The task is to find the biaxial strain in the (001) plane that brings the strain normal to the plane of HfSnO4 (Cmmm) to 0.3 %, within 0.1 %. Each run is a calculation with PBE in CP2K 2026.2. Calculations are available only at the following settings: -1, -0.5, +0.5 and +1 %.

The first setting is +0.5 %. It gives −0.3 %. So far the result is too low. It is known that a crystal that is stretched in a plane usually gets thinner across it. The search therefore moves to −0.5 %. The value there is 0.3 %. The result is close enough to 0.3 %. The search is complete after two runs.